### Finding the biaxial strain in the (0001) plane that gives WMo3N4 (P6_3mc) a chosen strain normal to the plane

My aim was to find the biaxial strain in the (0001) plane for which the strain normal to the plane of WMo3N4 (P6_3mc) comes to 0.557 % with an accuracy of 0.100 %. I did this with r2SCAN in the unnamed code. I could only run the calculations at -2, -1, +1 and +2 %.

I started at -2 % and got 1.247 %.

The value so far was too high. Since a crystal that is stretched in a plane usually gets thinner across it, I moved to -1 %, which gave 0.625 %.

So the answer is -1 %, where the value is 0.625 %. This took two runs.